This section determines, by PBEsol calculations in VASP 6.6.1, the share of Pb replaced by Sn for which the volume per atom of CsPbCl3 (cubic perovskite) is 35.49 Å³, within 0.10 Å³. The setting can take only the values 0, 25, 50, 75 and 100 %, and no others are available for calculation.

The search begins at 25 %, where the result is 34.95 Å³. The result falls short of the target, but one run does not indicate the direction of change. A second run at 0 % gives 35.43 Å³. This satisfies the tolerance. In total the search comprised two runs.